For Ge2SbS2I3 (Cmcm), the density is to be brought to 5.367 g/cm³ within 0.020 g/cm³ by choosing the pressure. Runs use rev-vdW-DF2 in VASP 6.6.1. Calculations are limited to 0, 0.5, 1 and 2 GPa.

First run at 2 GPa: the result is 5.623 g/cm³. The value so far is too high. Since pressure raises the density, the next setting is 1 GPa, on the side this points to. It gives 5.468 g/cm³. On a linear estimate the target lies at about 0.35 GPa. The nearest setting that can be used is 0.5 GPa. It gives 5.377 g/cm³. The result is within the tolerance. The search is complete after three runs.